### Which of the films with (111) faces has the wanted ionisation energy

Which of 8 films with (111) faces has an ionisation energy of 5.08 eV, within 0.10 eV? The ionisation energy is calculated for one candidate at a time with PBEsol in CP2K.

For each candidate, the band gap is already known from previous calculations. The table below shows these values.

| candidate | crystal structure | film | band gap (eV) |
|---|---|---|---|
| Ge(111) | diamond | 16.4 Å, H-capped | 0.244 |
| CaCl2(111) | fluorite | 11.5 Å | 5.077 |
| BaCl2(111) | fluorite | 16.7 Å | 5.244 |
| SrF2(111) | fluorite | 13.3 Å | 6.516 |
| Ca2Si(111) | antifluorite | 4.1 Å | 0.782 |
| Rb2PdCl6(111) | Fm-3m | 22.8 Å | 1.134 |
| Si(111) | diamond | 12.6 Å, H-capped | 1.051 |
| Cu2O(111) | Pn-3m | 9.8 Å | 0.487 |

The choice is guided by a trend seen in earlier results for films with (111) faces. In these, the ionisation energy is mostly higher where the band gap is larger.

A first calculation for SrF2(111) gives an ionisation energy of 7.72 eV. The next candidate, Rb2PdCl6(111), has a smaller band gap of 1.134 eV, since the last result was too high. It gives 6.60 eV. Since the value is too high, the next candidate should have a smaller band gap. For Ge(111) (0.244 eV), the result is 4.36 eV. The straight line through the previous two results points to a band gap of about 0.530 eV. The nearest candidate left is Cu2O(111), whose band gap is 0.487 eV. The result is 5.03 eV. This meets the target of 5.08 eV within the tolerance. The crystal sought has been found after four runs.